## A crystal with the chosen Debye temperature among crystals that contain gallium

The question is which of 12 crystals that contain gallium has a Debye temperature of 238.3 K, within 8.0 K. The Debye temperature is calculated for one candidate at a time with PBEsol in the unnamed plane-wave code.

Earlier calculations already give the mean nearest-neighbour distance for every candidate. These values are collected in the following table.

| candidate | structure | mean nearest-neighbour distance (Å) |
|---|---|---|
| AlGa2InSb4 | Amm2 | 2.672 |
| GaInSb2 | P3m1 | 2.697 |
| AlGa3Sb3P | R3m | 2.503 |
| Ga3In5Sb8 | I-4m2 | 2.715 |
| Ga2In4As3P3 | P3m1 | 2.481 |
| AlGa2Au3O6 | C2/m | 1.977 |
| AlGaAsP | Pm | 2.384 |
| Ga2InSb3 | C222 | 2.683 |
| Al2Ga4P5N | C2 | 2.191 |
| Al2Ga4As3P3 | P3m1 | 2.390 |
| LaGa2Ag3O6 | C2/m | 2.059 |
| Al2Ga2GeSb2Te | C2 | 2.532 |

Among crystals that contain gallium, the mean nearest-neighbour distance and the Debye temperature have mostly moved in opposite directions in earlier results: where the mean nearest-neighbour distance is larger, the Debye temperature is usually lower. The search uses this as a guide.

1. The calculation for Ga2In4As3P3, the first candidate, gives 284.8 K.
2. Too high, so I pick AlGa2InSb4, whose mean nearest-neighbour distance is larger at 2.672 Å. Its result is 239.0 K.

This is the crystal that was looked for, so the search ends here.